We look for the biaxial strain in the (0001) plane that gives LuYO3 (P3m1) a minimum direct gap of 4.771 eV, within 0.006 eV, using SCAN calculations in VASP. Before these calculations, the structures had been relaxed with another method, r2SCAN. Keep in mind that calculations are possible at -3, -2, -1 and 0 % only.

At 0 %, the first run gives 4.690 eV. Since the starting setting was an extreme one and its result came out too low, the search can only move in one direction. Trying -1 % gives 4.724 eV. Taking a straight line through the last two points, the target falls at about -2.4 %. Running at the nearest setting, -2 %, gives 4.770 eV. Since this is within the tolerance, no further runs are needed. In total the search took three runs.